This search asks which of 10 crystals of space group P31c reaches a minimum direct gap of 2.539 eV, with a tolerance of 0.100 eV. The calculations use r2SCAN in VASP and treat the candidates one by one. Before we start, it helps to look at what earlier calculations tell us. The following table gives the volume per atom for each candidate.

```json
[
  {"candidate": "Sn3N4", "volume per atom (Å³)": 16.93},
  {"candidate": "KAlSiO4", "volume per atom (Å³)": 14.40},
  {"candidate": "Si3Ge3N8", "volume per atom (Å³)": 11.33},
  {"candidate": "Ge3N4", "volume per atom (Å³)": 12.44},
  {"candidate": "AlGa2Ag3S6", "volume per atom (Å³)": 18.68},
  {"candidate": "Hf3Si3N8", "volume per atom (Å³)": 13.26},
  {"candidate": "Si3N4", "volume per atom (Å³)": 10.44},
  {"candidate": "KAlGeO4", "volume per atom (Å³)": 15.35},
  {"candidate": "KAlSnO4", "volume per atom (Å³)": 17.35},
  {"candidate": "Bi2O3", "volume per atom (Å³)": 16.00}
]
```

We can let earlier results guide the search. Among crystals of space group P31c, those with a larger volume per atom have mostly shown a smaller minimum direct gap.

Our first choice is Si3N4. Its minimum direct gap turns out to be 5.402 eV. Since the result is too high, the next candidate should have a larger volume per atom. KAlGeO4, at 15.35 Å³, gives 4.505 eV. The result is too high. Following our rule, we turn to KAlSnO4, which has a larger volume per atom of 17.35 Å³, and obtain 3.335 eV. This is too high, so we next try a crystal with a larger volume per atom: AlGa2Ag3S6, whose volume per atom is 18.68 Å³. It gives 1.680 eV. This is where the search finishes, and it finishes without finding the crystal we wanted. From what we have learned so far, and following the rule behind the search, its volume per atom ought to fall between 17.35 Å³ and 18.68 Å³. None of the remaining candidates has a volume per atom in that interval, so no further runs are needed. For reference, the best result came from KAlSnO4, at 3.335 eV.